Identification of a crystal with a specified band gap among crystals that contain magnesium

A band gap of 3.46 eV, within 0.10 eV, is to be found among 10 crystals that contain magnesium. Calculations with r2SCAN in the unnamed plane-wave code are carried out for one candidate at a time.

The table below lists the mean nearest-neighbour distance of the candidates, as obtained in earlier calculations.

```
candidate   structure  mean nearest-neighbour distance (Å)
Mg2HfGeSe6         R3                               2.6100
Mg3Al2N4         C2/c                               1.9713
Li4Mg3Bi        Im-3m                               2.9752
Mg2SnO4          Pbam                               2.0288
MgWSe4           P2/c                               2.4586
Mg4Te3Se           Pm                               2.6910
Mg4Si3SnN8       P3m1                               1.8227
BaMgTi2O6         R3m                               1.9569
Mg4NiO5          C2/m                               2.0860
MgZn2CdS4        P3m1                               2.3756
```

For crystals that contain magnesium, a larger mean nearest-neighbour distance has mostly been found to go with a smaller band gap in earlier results, and the choice of the next candidate is guided accordingly.

The first candidate is Mg4NiO5, for which a band gap of 3.05 eV is obtained.

Since the value falls short of the target, a candidate with a smaller mean nearest-neighbour distance is chosen, namely Mg3Al2N4 (1.9713 Å). The calculation yields 3.47 eV.

The target of 3.46 eV is met within the tolerance, and the search among the crystals ends here.